# Picking one of the crystals that contain bromine by its density

Among 8 crystals that contain bromine, which one has a density close to 5.082 g/cm³? We accept anything within 0.080 g/cm³. Each run is a PBEsol calculation in VASP. Before any run, we have the mean atomic mass of each candidate. It is listed below.

```
candidate    structure  mean atomic mass (u)
K3BrCl2         I4/mmm                    45
In2PBr          Pmn2_1                    85
CsRbPb2Br6      Pmn2_1                   111
KBrF6              R-3                    29
Rb4TiPtBr12      P-3m1                    86
Rb2IBrO6            Cm                    47
SrCaPBr         P4/mmm                    60
CuAuIBr           Pmm2                   117
```

We can lean on earlier results for crystals that contain bromine. In those, the density is mostly higher where the mean atomic mass is higher. So we pick candidates with that in mind.

We start with K3BrCl2. The result is 2.309 g/cm³.

That is too low. So we want a crystal whose mean atomic mass is higher. We take CsRbPb2Br6, with a mean atomic mass of 111 u. It gives 5.177 g/cm³.

The value is above the target. Next comes a crystal with a lower mean atomic mass: Rb4TiPtBr12, at 86 u. Its result is 4.441 g/cm³.

Look at the window first. By our rule and the results, the mean atomic mass we want sits between 86 u and 111 u. Now look at what is left to try. Nothing untried lands between those two values. The nearest result came from CsRbPb2Br6, with 5.177 g/cm³.